A search was made among 10 crystals that contain mercury for a Debye temperature of 143 K, within 8 K, with each candidate calculated in turn using PET-OMat-S in UPET. The following table records the mean nearest-neighbour distance of the candidates, taken from calculations made earlier.

```
candidate      structure  mean nearest-neighbour distance (Å)
CuAgHgGeSe4         Aem2                               2.4729
ZnCd2HgSe2S2          Pm                               2.5251
MgBe3HgS5            R3m                               2.1790
MgCdHgO3          Cmc2_1                               2.0820
CdNi4HgO8          I-4m2                               1.9924
Zn4HgTe5             I-4                               2.6987
HgSnSe2             R-3m                               2.9614
ZnCdHgS3              Cm                               2.4355
Zn2CdHg3Te3S3         Cm                               2.5286
Cd3Hg2Se3S2          R3m                               2.6260
```

Earlier work on crystals that contain mercury had shown a general tendency for a larger mean nearest-neighbour distance to accompany a lower Debye temperature, and the search followed this tendency.

The first calculation, for ZnCd2HgSe2S2, yielded 201 K. Being too high, the result led to the choice of Zn4HgTe5, a crystal with a larger mean nearest-neighbour distance of 2.6987 Å, which yielded 191 K. The value lay above the target, so the search moved to a larger mean nearest-neighbour distance. For HgSnSe2, with 2.9614 Å, the calculation gave 104 K. The search, which comprised three runs in total, did not produce the wanted crystal. Its guiding rule and the results obtained up to that point required a mean nearest-neighbour distance from 2.6987 Å to 2.9614 Å, and no remaining candidate met this condition. The nearest result, 104 K, belonged to HgSnSe2.